The aim is to establish the share of Zn replaced by Mg for which the lattice parameter c of Zn3HgSe2S2 (Cm) lies within 0.009 Å of 7.118 Å. To this end, runs at several settings were made with PBE in VASP. It should be understood that results can be obtained solely at 0, 33.3, 50, 83.3 and 100 %.

The search begins at 0 %, where the value obtained is 7.034 Å.

A value that is too low at the extreme setting used first confines the search to one side. Accordingly, the next run is made at 50 % and gives 7.122 Å. The result is thus close enough to the target, and the search is complete after two runs.